The aim is to find the pressure at which the band gap of Ti2SnPbO6 (P4/mmm) reaches 1.507 eV, within 0.008 eV. Calculations with mBJ in VASP are used to answer this. All crystals were first relaxed with PBE, and the calculations were then performed on the relaxed structures. Runs can be performed at 0, 3, 6 and 12 GPa, and at no settings in between.

A first calculation at 0 GPa returns 1.671 eV.

The opening run sat at one end of the available settings, and the value it produced was too high. The remaining candidates all lie on one side, so 3 GPa comes next. Its result is 1.630 eV.

A linear estimate from the last two results places the target near 12.0 GPa, so the next run is at 12 GPa, the closest available setting. It yields 1.506 eV.

This meets the target of 1.507 eV within the tolerance, so the search stops after three runs.